**Looking through sheets that contain titanium for a crystal with a given ionisation energy**

Which of 12 sheets that contain titanium has an ionisation energy of 5.78 eV, within 0.10 eV? We calculate the ionisation energy one candidate at a time with PBE in VASP. For each candidate, the band gap is known from earlier calculations and appears below.

| candidate | band gap (eV) |
|---|---|
| ZrTiSnS6 | 0.529 |
| Zr2TiSe2S4 | 0.417 |
| ZrTi3S8 | 0.243 |
| TiSn2Se6 | 0.000 |
| Hf2TiSnS8 | 0.699 |
| TiO2 | 2.668 |
| ZrHf2TiS8 | 0.697 |
| ZrHfTiSnS8 | 0.757 |
| TiCl3 | 0.000 |
| TiS3 | 0.287 |
| TiSnF8 | 3.895 |
| Ti2PtSe3S3 | 0.145 |

Earlier results for sheets that contain titanium show that those with a larger band gap mostly have a higher ionisation energy. We use this to guide the choice.

Our first calculation is for Ti2PtSe3S3, and it gives an ionisation energy of 5.37 eV.

Too low. We move to Zr2TiSe2S4, whose band gap is larger at 0.417 eV, and get 5.82 eV.

With this result within the tolerance, we have found our crystal after two runs in total.